The task is to find, among 16 crystals that contain cobalt, a crystal whose maximum zone-centre phonon frequency without LO shift is 215.12 cm⁻¹ within 3.00 cm⁻¹. We use EAM in LAMMPS 22 Jul 2025 and calculate one candidate after the other. Earlier calculations give the volume per atom of each candidate, listed in the table below.

```
candidate,structure,volume per atom (Å³)
AlCoNiPt,Pmm2,13.075
FeCo,CsCl type,11.373
Fe3CoNi7Pd,Pmm2,11.505
Co5CuAg6,P3m1,14.373
CoAg2,fluorite,17.695
Fe3CoNiPt,P3m1,11.458
FeCoNiPt,Pm,11.765
CoNi6Cu,P4/mmm,11.043
Fe3Co4Pt,P4/mmm,11.383
Co3Pd3Pt2,P4mm,13.337
Fe4CoNi4Pt,Pm,11.393
Fe2Co3Ni6Pt,Pm,11.188
CoCu2Pt2,R3m,12.582
Fe3CoNi5Pt3,Pmm2,11.657
Co5Ni2Pt3,P3m1,12.451
Co2NiPt3,Cmmm,12.795
```

For crystals that contain cobalt, a larger volume per atom mostly goes with a lower maximum zone-centre phonon frequency without LO shift, according to earlier results. This helps us decide which candidate to try.

1. For Fe3CoNi7Pd, our first candidate, the calculation gives 300.87 cm⁻¹.
2. The value is too high, so we choose CoAg2, which has a larger volume per atom of 17.695 Å³. The calculation gives 215.74 cm⁻¹.

The result is within the tolerance, and this crystal is the one the search was after.